## Setting the mean nearest-neighbour distance of CaF2 (fluorite) through the pressure

At what pressure does CaF2 (fluorite) reach a mean nearest-neighbour distance of 2.332 Å, to within 0.003 Å? I run PBEsol calculations in GPAW to answer that. The available runs cover 0, 2, 4 and 8 GPa, with nothing in between.

The first run, at 4 GPa, gives 2.317 Å. At this point the result is too low, and pressure usually brings the atoms closer together. That points to 0 GPa, and the run there gives 2.349 Å.

A straight line through the last two results points to about 2.1 GPa. I run 2 GPa, the closest setting available, and it gives 2.332 Å. It falls within the tolerance, which ends the search after three runs.